Cd4Te3Se (R3m): adjusting thickness of a film with (11-20) faces to reach a chosen band gap

At which thickness of a film with (11-20) faces does the band gap of Cd4Te3Se (R3m) come to 1.419 eV, within 0.040 eV? We answer this with PBE runs in VASP. We can run the calculations only at 4.6, 6.9, 9.2 and 11.5 Å.

At 4.6 Å the calculation returns 1.903 eV.
At the extreme setting tried first, the value is too high, so only one direction is open. The next run takes 6.9 Å and returns 1.414 eV.
That is within the tolerance. The search takes two runs in total.